We want to find the biaxial strain in the (0001) plane at which Ti3Pd3Si2Ge (P-62m) has a density of 7.172 g/cm³, allowing 0.010 g/cm³ either way. Each run is a calculation with PET-OMat-S in UPET. Runs are available at -3.6, -2.4, -1.2 and 0 % and at no other settings.

To begin, we try 0 %. The result is 7.106 g/cm³. Our current value is too low. Because stretching a crystal usually lowers its density, the next run uses -2.4 %, and the result is 7.248 g/cm³. A straight line through the last two runs reaches the target at about -1.1 %. The nearest available setting is -1.2 %, which gives 7.172 g/cm³. This is within the tolerance of the target, so the search ends here after three runs.